At which biaxial strain in the (001) plane does the band gap of Si5GeN8 (Pm) come to 4.02 eV, within 0.02 eV? This is answered by PBE calculations carried out in Quantum ESPRESSO. Runs are restricted to -1.5, -0.75, 0, +0.75 and +1.5 %, and no other settings can be used.

At 0 %, a value of 3.92 eV is obtained. Since the result is too low and one run does not show the direction, -1.5 % is tried next. The result is 4.07 eV. Linear estimation from the last two runs gives about -1.00 %. The run is made at -0.75 %, the closest available, with the result 4.01 eV. This is within the tolerance, and the search ends.